Using PBE in VASP, we calculate the density of 8 crystals of space group Cm that contain sulfur one at a time until we find one that reaches 2.772 g/cm³ within 0.050 g/cm³. The mean atomic mass of each candidate is known beforehand and is listed below.

| candidate | mean atomic mass (u) |
|---|---|
| Cd2SeS | 84 |
| Ge2Sn2Te3S | 100 |
| Ge2As2Te3S2 | 82 |
| Hg2SeS | 128 |
| BaPbSO5 | 57 |
| Zn2Cd2HgS5 | 72 |
| K6BiSbS8 | 51 |
| Zn2SeS | 60 |

Since earlier results for crystals of space group Cm that contain sulfur mostly pair a higher mean atomic mass with a higher density, we can use the mean atomic mass to steer the search among these candidates. The search opens with Zn2SeS, whose calculated density is 4.592 g/cm³. As the last result is too high, we pick K6BiSbS8, whose mean atomic mass of 51 u is lower, and find 2.748 g/cm³. Since this is within the tolerance of the target, this crystal is the one we were looking for.